# Matching a set value of longitudinal speed of sound in a screen of crystals of the Cu3Au type

It was to be determined which of 11 crystals of the Cu3Au type has a longitudinal speed of sound of 4.31 km/s within 0.08 km/s. Candidates were calculated one after the other using UPET 0.3.1 at the PET-OMat-S level. Values of volume per atom from earlier calculations are collected below for all candidates.

| candidate | volume per atom (Å³) |
|---|---|
| CoAg3 | 16.404 |
| Fe3Ru | 11.374 |
| Au3Pd | 17.205 |
| ScPd3 | 16.083 |
| TaPd3 | 15.693 |
| CuPd3 | 14.505 |
| LaIn3 | 27.583 |
| TaPt3 | 15.939 |
| InAg3 | 19.001 |
| ScNi3 | 12.677 |
| YSn3 | 26.359 |

Since, for crystals of the Cu3Au type, a larger volume per atom has mostly been accompanied by a lower longitudinal speed of sound in earlier results, candidates are chosen with this in view. The calculations began with CuPd3, whose longitudinal speed of sound came out as 4.56 km/s. Since the last result was too high, a candidate with a larger volume per atom was taken. For TaPt3 (15.939 Å³), 4.26 km/s was obtained. The target of 4.31 km/s is thus met within the tolerance, and the search is concluded after two runs.